### Searching crystals that contain strontium for a target band gap

Using GPAW with HSE06@PBE, we calculate the band gap of 14 crystals that contain strontium, one at a time, looking for a value of 4.0 eV within 0.2 eV. Before these calculations, all structures were relaxed using PBEsol. We already know the mean atomic mass of all the candidates. The values are listed below.

| candidate | structure | mean atomic mass (u) |
|---|---|---|
| SrBiIO2 | Cmcm | 91.10 |
| BaSrTe2 | P4/mmm | 120.04 |
| SrCaHf2O6 | P4/mmm | 58.07 |
| Sr2HfPbO6 | Fm-3m | 65.69 |
| BaSrHf2O6 | Amm2 | 67.79 |
| SrLi2Ta2O7 | I4/mmm | 47.95 |
| Sr2WMoO8 | I-4 | 48.59 |
| Sr2NbBiO6 | I4/m | 57.31 |
| Sr2GeTe3 | P-3m1 | 105.11 |
| Sr4SO3 | Pm-3m | 53.82 |
| Sr2BBrN2 | R-3m | 48.99 |
| NaSrAs | P-62m | 61.84 |
| SrInAs | P3m1 | 92.45 |
| Sr2HfSnO6 | P4/mcc | 56.84 |

To guide the choice, we rely on earlier results for crystals that contain strontium: where the mean atomic mass is higher, the band gap is mostly smaller.

First, Sr2HfSnO6 is calculated, giving a band gap of 5.4 eV.

The value lies above the target, and the next choice is therefore BaSrHf2O6, with a higher mean atomic mass of 67.79 u. Its result is 5.5 eV.

The result for BaSrHf2O6 moved away from the target, against the rule of thumb, so the mean atomic mass is not all that matters. The search continues. Since the value is too high, we try SrBiIO2, whose mean atomic mass is higher at 91.10 u. The result is 3.8 eV.

The target of 4.0 eV is met within the tolerance, so this is the crystal we wanted.